**Finding a crystal with a given transverse speed of sound among crystals of three elements**

The question was which of 14 crystals of three elements reaches a transverse speed of sound of 4.02 km/s within 0.08 km/s, and we answered it by calculating one candidate at a time with LAK in VASP 6.6.1.

The table below lists the volume per atom of each candidate, as known from earlier calculations.

```
candidate	structure	volume per atom (Å³)
Ca3SbAs	Pmm2	37.144
HfPtSi	half-Heusler	18.901
AlInAs2	P-4m2	26.513
LiSrH3	cubic perovskite	11.125
CsAlO2	Fd-3m	16.976
BaSnO3	cubic perovskite	14.464
PbZrO3	cubic perovskite	14.743
Al4As3P	P-43m	22.805
Li4IBr3	Pm-3m	23.079
Li2IBr	P4/mmm	24.985
ScIn3N4	Pm-3m	12.719
YNbO4	Cmmm	13.543
TiGeO3	cubic perovskite	11.870
Ba4TeSe3	Pm-3m	39.912
```

Among crystals of three elements, a larger volume per atom has mostly gone with a lower transverse speed of sound in earlier results, and this guides which candidate to try. The first candidate is TiGeO3, whose transverse speed of sound comes out as 4.39 km/s. The result exceeds the target, so the next choice was CsAlO2, with its larger volume per atom of 16.976 Å³. It gives 3.44 km/s. A linear estimate from the last two results points to a volume per atom of about 13.859 Å³. Among those left, YNbO4 (13.543 Å³) is closest, with a result of 4.00 km/s. The result falls within the tolerance, so this is the crystal the search was looking for.